The aim is to find the share of Br replaced by Cl at which the volume per atom of LaBr3 (P6_3/m) comes to 30.522 Å³, within 0.200 Å³. Calculations with PET-MAD-S 1.6+D3(BJ) in UPET 0.3.1 are used for this. Only the settings 0, 16.7, 66.7, 83.3 and 100 % are available for runs.

The initial run at 100 % gives a value of 26.337 Å³. Since the first run was made at an extreme setting and returned a value that was too low, the search can continue in one direction only. The next run used 83.3 % and gave 27.019 Å³. Going further in the same direction, to 66.7 %, gives 27.707 Å³.

The change was in the right direction but too small. A run further on, at 16.7 %, gives 30.029 Å³. A straight line through the last two runs reaches the target at about 6 %. The nearest setting available is 0 %, which gives 30.793 Å³. No setting meets the tolerance. The target of 30.522 Å³ lies between the results for 0 % and 16.7 %, which are neighbouring settings, but neither result is close enough. The closer of the two is 0 %, with 30.793 Å³. A straight line between the two results reaches the target at about 6 %.